Among 8 crystals that contain molybdenum, I want the one whose band gap comes to 2.6 eV within 0.1 eV. The band gap is calculated with PW91 in SIESTA 5.4.2, candidate by candidate. Before these calculations I had relaxed all crystal structures with PBE+D3(BJ). Known mean atomic mass of each candidate:

| candidate | structure | mean atomic mass (u) |
|---|---|---|
| MoSe2 | P6_3/mmc | 85 |
| Mo2TeSe3 | P3m1 | 93 |
| MoGeN2F4 | Amm2 | 34 |
| ReWMo2S8 | P-6m2 | 68 |
| MoSiN2F4 | Amm2 | 29 |
| MoSeS | P3m1 | 69 |
| MoSeS | P-3m1 | 69 |
| TiMoN2F4 | Amm2 | 31 |

Among crystals that contain molybdenum, a higher mean atomic mass has mostly gone with a smaller band gap in earlier results, so I let the mean atomic mass guide my choice.

I begin with Mo2TeSe3 and get 0.4 eV.

That is below the target. I move to a lower mean atomic mass and take MoGeN2F4 (34 u), which gives 2.6 eV.

This crystal meets the target of 2.6 eV, and the search is over.